# Search among crystals of space group P-4m2 for a given mean nearest-neighbour distance

Out of 13 crystals of space group P-4m2, I want one whose mean nearest-neighbour distance comes to 2.76 Å within 0.04 Å. The calculations use PBEsol in VASP, and I do them for one candidate at a time.

The mean atomic mass of each candidate is known in advance, as listed here.

```
candidate   mean atomic mass (u)
FeCoN2                      35.7
La3Si2F                     82.0
AlAgTe2                     97.5
CuAsS2                      50.6
Ga3CuP2Te2                  73.7
MnFeCo3Ni3                  58.0
MgScGaC2                    32.6
TiSi3O8                     21.7
Sc2PdPtSb2                 105.8
BeCdSe2                     69.8
SiSn2C                      69.4
Cd2TeS                      96.1
Si3C                        24.1
```

Among crystals of space group P-4m2, a higher mean atomic mass has mostly gone with a larger mean nearest-neighbour distance in earlier results, so I chose the next candidate on that basis.

The first calculation, for Ga3CuP2Te2, gives a mean nearest-neighbour distance of 2.43 Å.

The value lies below the target, which points to a higher mean atomic mass. The next candidate is AlAgTe2, with 97.5 u, and it yields 2.67 Å.

That is too low, so the next candidate should have a higher mean atomic mass. I chose Sc2PdPtSb2, whose mean atomic mass is 105.8 u. It gives 2.72 Å.

This is the crystal I was looking for, so the search ends here.